# Search over pressure for the mean nearest-neighbour distance of Cs2PbSe3 (C2/m)

For Cs2PbSe3 (C2/m), the pressure is sought at which the mean nearest-neighbour distance equals 2.85 Å to within 0.01 Å. The runs are done with PBEsol in VASP. Runs are available only at 0, 1.5, 3 and 6 GPa.

Starting at 0 GPa gives a value of 2.92 Å. It is known that pressure usually brings the atoms closer together. The value so far being too high, 1.5 GPa was chosen next and gave 2.89 Å. A straight line through the last two runs reaches the target at about 3.5 GPa. The nearest available setting, 3 GPa, gives 2.85 Å. This is within the tolerance. The search ends after three runs.